### Tuning the volume per atom of CaSO4 (F-43m) by strain along [111] under uniaxial stress

To find the strain along [111] under uniaxial stress giving CaSO4 (F-43m) a volume per atom of 25.388 Å³ (tolerance 0.007 Å³), a series of PET-MAD-S 1.6 calculations was run in UPET. Calculations are available only at the following settings: -2, -1, 0, +1 and +2 %.

Run 1 at 0 % gives 25.353 Å³.

Stretching a crystal usually gives it more volume, and the value so far is too low. The next run accordingly uses +1 % and yields 25.393 Å³. The deviation from the target is within the tolerance, which ends the search.